Picking one of the crystals of space group I-4m2 by its bulk modulus

The task: among 11 crystals of space group I-4m2, find one whose bulk modulus is 55 GPa, within 5 GPa. We run r2SCAN in VASP for one crystal at a time.

First, the mean nearest-neighbour distance of every candidate. Earlier calculations give these values:

| candidate | mean nearest-neighbour distance (Å) |
|---|---|
| AlIn2Sb3 | 2.763 |
| Al3As2P | 2.419 |
| Ga3As2P | 2.413 |
| ZrHfSiGeO8 | 1.757 |
| In3As2P | 2.606 |
| AlGa2As3 | 2.455 |
| Th2SiGeO8 | 1.811 |
| Al2GaSb3 | 2.669 |
| Ga3AsP2 | 2.382 |
| Al2BAsP2 | 2.236 |
| AlIn2AsP2 | 2.490 |

Earlier results for crystals of space group I-4m2 show that those with a larger mean nearest-neighbour distance mostly have a lower bulk modulus. We use this to guide the choice.

We start with Al3As2P. The result is 81 GPa. The result is too high. We move to a larger mean nearest-neighbour distance and take In3As2P (2.606 Å). It gives 61 GPa. Using a straight line through the last two results, we aim for a mean nearest-neighbour distance near 2.662 Å. The best match left is Al2GaSb3, at 2.669 Å. It gives 55 GPa. This is the crystal we were looking for.